For Sc2PBr (P4/mmm), the pressure is varied until the lattice parameter a reaches 4.647 Å within 0.008 Å. Each run is a PBE calculation in CP2K 2026.2. At present, the runs are limited to 0, 4, 8 and 12 GPa.

At 0 GPa, the starting run gives 4.766 Å. It is known that pressure usually shortens the lattice parameters. With the current value too high, the next setting is 4 GPa, and it gives 4.700 Å. The last two runs, joined by a straight line, point to about 7.2 GPa. The nearest setting available is 8 GPa, and it gives 4.647 Å. With the target of 4.647 Å met within the tolerance, the search ends.